# Selection by minimum direct gap from crystals that contain sodium

This section searches 8 crystals that contain sodium for a minimum direct gap of 1.588 eV ± 0.200 eV. Calculations use optB86b-vdW in VASP, one candidate at a time. Crystal structures were relaxed with PBEsol before these calculations. Each candidate is listed with its known mean atomic mass.

```json
[
  {"candidate": "NaSbTe2", "structure": "P3m1", "mean atomic mass (u)": 100},
  {"candidate": "NaAuO2", "structure": "Cmcm", "mean atomic mass (u)": 63},
  {"candidate": "NaN3", "structure": "C2/m", "mean atomic mass (u)": 16},
  {"candidate": "Na3InF6", "structure": "Fm-3m", "mean atomic mass (u)": 30},
  {"candidate": "NaCoO2", "structure": "R-3m", "mean atomic mass (u)": 28},
  {"candidate": "Na6WSiO8", "structure": "P2", "mean atomic mass (u)": 30},
  {"candidate": "K3NaTe2O6", "structure": "P-3", "mean atomic mass (u)": 41},
  {"candidate": "NaAlO2", "structure": "R-3m", "mean atomic mass (u)": 20}
]
```

The choice of the next candidate follows a trend seen in earlier results for crystals that contain sodium: a higher mean atomic mass mostly comes with a smaller minimum direct gap.

The search starts with NaSbTe2, which gives 0.442 eV. Since the value is below the target, NaAuO2 is chosen for its lower mean atomic mass (63 u). Result: 1.450 eV. This is the crystal being searched for, and the search ends.